At which thickness of a hydrogen-capped film with (111) faces does the minimum direct gap of Si (diamond) reach 1.76 eV, within 0.02 eV? We answer this with calculations using LDA in GPAW 26.7.0. The calculations can be done only at 6.3, 9.5, 12.6 and 15.8 Å.

We start at 6.3 Å. The result is 1.97 eV.

The first run sits at one end of the available settings. Its value is too high. Settings on one side remain to be tried. Next comes 12.6 Å, with a result of 1.68 eV.

The runs at 6.3 Å and 12.6 Å bracket the target. We try 9.5 Å, which lies between them. The result is 1.77 eV.

The result agrees with 1.76 eV within the tolerance. The search ends after three runs.